The mean nearest-neighbour distance of WMo5N6 (C2/m) should come to 2.153 Å, within 0.002 Å. Runs with PBE in VASP search for the shear strain between [100] and [010] that gives it. We can run at 0, +1.5, +3 and +4.5 % only.

The search starts at +1.5 %, which gives 2.164 Å. That is too high, and one run does not show which way to go, so a second run follows at +4.5 %: 2.139 Å. From the last two runs, a straight line points to about +2.8 %. Running at the nearest setting, +3 %, gives 2.152 Å. That is close enough to the target of 2.153 Å, and the search stops after three runs.